This section determines the share of Ge replaced by Si at which the volume per atom of ZnGeO3 (R3c) reaches 8.385 Å³, within 0.060 Å³, using PBEsol calculations in the unnamed code. Runs can be carried out at 0, 25, 75 and 100 %, and at no other setting.

The first run, at 75 %, gives 8.694 Å³. As the value exceeds the target and the direction of change is not yet known, a further run at 25 % is made. It yields 9.268 Å³. The direction was wrong. A run on the other side, at 100 %, yields 8.407 Å³. This is within the tolerance, and the search ends after three runs.